The question is at which biaxial strain in the (11-20) plane the minimum direct gap of AlN (wurtzite) reaches 5.06 eV, within 0.01 eV. We answer it with rSCAN calculations in VASP 6.6.1. Each run must use one of the settings -4.5, -3, -1.5 and 0 %. Other settings are not available.

Run 1 is made at 0 %. Result: 4.96 eV. We started at the edge of the range of settings, and the value obtained there falls short of the target. This leaves only one side open. The second step therefore takes −1.5 %, and the calculation returns 5.07 eV. Since this value is within the tolerance, we stop here, after two runs.